Which of the crystals of three elements has the wanted minimum direct gap?

Which of 11 crystals of three elements has a minimum direct gap of 1.41 eV, within 0.10 eV? We calculate the minimum direct gap with LDA in GPAW, one candidate at a time.

Previous calculations supply the formation energy for all candidates, which the table shows.

| candidate | formation energy (eV/atom) |
|---|---|
| WSeS (P-3m1) | -0.8199 |
| MgHgSe2 (P3m1) | -0.7167 |
| ZnCd2I6 (P-3m1) | -0.8641 |
| Al2SbAs (P-4m2) | -0.2821 |
| CsNa5S6 (Amm2) | -0.8943 |
| MgCdSe2 (P3m1) | -0.8898 |
| CaLiP (P-62m) | -1.1156 |
| LuBO3 (R-3c) | -3.3730 |
| SrZrO3 (Amm2) | -3.6455 |
| Ga2AsP (R3m) | -0.3434 |
| Cs2TeCl6 (Fm-3m) | -1.5573 |

Earlier results for crystals of three elements show that those with a higher formation energy mostly have a smaller minimum direct gap. We use this to guide the choice. First we calculate MgCdSe2, which gives a minimum direct gap of 1.27 eV. That is too low, so we turn to a crystal with a lower formation energy: CsNa5S6, with -0.8943 eV/atom. It gives 1.40 eV. With this crystal the search is complete after two runs, since it is the one we are looking for.